## Screening crystals that contain tin by effective electron mass

Task: among 13 crystals that contain tin, find one with an effective electron mass of 0.49 mₑ to within 0.02 mₑ. Candidates are calculated one after another with PBE in CP2K. The crystal structures were relaxed beforehand with PBEsol. Each candidate's minimum direct gap is known from previous calculations and listed below.

```
candidate              minimum direct gap (eV)
Zr2HfSnSe2O6 (Fmm2)                      1.624
ZnCd3Sn2O8 (Pm)                          0.606
Sn2CN4 (Aea2)                            1.957
ZrSi2SnO8 (P3m1)                         3.103
SnSiO4 (P-3m1)                           1.567
ZrSnPb2O6 (Amm2)                         2.259
Sr2HfSnO6 (Fm-3m)                        4.104
Hf4SiGeSn2O16 (P-4m2)                    3.356
Si2GeSnO8 (Pm)                           2.168
Ge3Sn3N8 (R3)                            0.827
Sn2Pb4P2O13 (Imm2)                       1.459
ZrSnN2 (Ima2)                            1.507
KLaSn2O6 (P4/mmm)                        1.791
```

In earlier results for crystals that contain tin, those with a larger minimum direct gap mostly showed a larger effective electron mass. So we lean on the minimum direct gap when choosing.

The first run is ZrSnN2, giving 0.43 mₑ. That falls short. Trying a larger minimum direct gap with KLaSn2O6 (1.791 eV) gives 0.20 mₑ. Not what the rule of thumb predicted: KLaSn2O6 is further off. Minimum direct gap isn't everything here. On to the next. A crystal with a larger minimum direct gap is needed because the last value is too low. The choice falls on Hf4SiGeSn2O16 (minimum direct gap 3.356 eV), which gives 0.50 mₑ. This one fits 0.49 mₑ within the tolerance, so the search ends here after three runs.